Question: at which biaxial strain in the (100) plane does the density of CrAl2FeGe2 (P-4m2) reach 5.46 g/cm³, within 0.01 g/cm³? Calculations with PET-OMat-S in UPET 0.3.1 answer it. Only the settings 0, +1, +2 and +3 % are available for runs.

The search starts at 0 %, which gives 5.67 g/cm³.

+2 % is chosen next, because the value is too high and stretching a crystal usually lowers its density. It gives 5.52 g/cm³.

A straight line through the last two runs reaches the target at about +2.8 %. The nearest available setting is +3 %, which gives 5.46 g/cm³.

This matches the target of 5.46 g/cm³ within the tolerance, so the search ends after three runs.

The runs above, listed in the order in which they were carried out:

| strain (%) | density (g/cm³) |
|---|---|
| 0 | 5.67 |
| 2 | 5.52 |
| 3 | 5.46 |